Search among elemental crystals for a crystal with a specified Young's modulus

We searched 14 elemental crystals for a crystal whose Young's modulus equals 1129 GPa to within 20 GPa, calculating one candidate at a time with PBEsol in CP2K. Earlier calculations had given the volume per atom of every candidate. These values are collected in the following table.

```
candidate  structure  volume per atom (Å³)
Pb               fcc                  31.7
Si           diamond                  20.3
Sc               fcc                  23.8
Si            I4/mmm                  21.4
Ti            P6/mmm                  16.6
Ge             Pm-3m                  20.0
Zr               fcc                  22.7
Li               bcc                  20.3
Sb              R-3m                  31.4
Tl               bcc                  28.7
Ir               fcc                  14.0
C            diamond                   5.7
Mn               fcc                  10.5
W                bcc                  15.7
```

Earlier results for elemental crystals had shown a tendency for those with a larger volume per atom to have a lower Young's modulus, and the search made use of this.

For Li, the first crystal calculated, the result was 14 GPa. The next candidate, Mn, was chosen for its smaller volume per atom of 10.5 Å³, because the previous value was too low. It gave 339 GPa. As the last result was too low, the search moved to a smaller volume per atom and took C (5.7 Å³), giving 1129 GPa. This crystal was therefore the one sought, and the search ended.